We run Quantum ESPRESSO 7.5 with PBE on LiNiO2 (P4/mmm) and change the biaxial strain in the (110) plane until the density lands on 4.99 g/cm³, within 0.01 g/cm³. The settings we can actually compute are -0.75, 0, +0.75 and +1.5 %, and that is the full list.

At 0 %, our first calculation gives 5.04 g/cm³. Right now we are too high. Here the physics helps: stretching a crystal usually lowers its density. That points us to +1.5 %, which gives 4.95 g/cm³. The linear estimate from the last two runs puts the target at about +0.83 %. So we go to +0.75 %, the nearest setting we have, which gives 4.99 g/cm³. We are within the tolerance now, so we can stop. In total it takes three runs.